# Locating the biaxial strain in its plane at which WS2 (single layer) attains a given film height

A series of PBEsol calculations in Quantum ESPRESSO was undertaken to establish the biaxial strain in its plane at which the film height of WS2 (single layer) lies within 0.01 Å of 3.09 Å. The runs are restricted to -2, -1, 0, +1 and +2 %, and no other settings are available.

The initial run was made at 0 % and produced 3.14 Å. This value is too high, and a single run does not show in which direction to proceed. A second run was therefore made at +1 %, giving 3.11 Å.

A straight line through the last two runs reaches the target at about +1.7 %. The nearest available setting is +2 %, which gave 3.09 Å. The result is within the tolerance, so no further runs are required.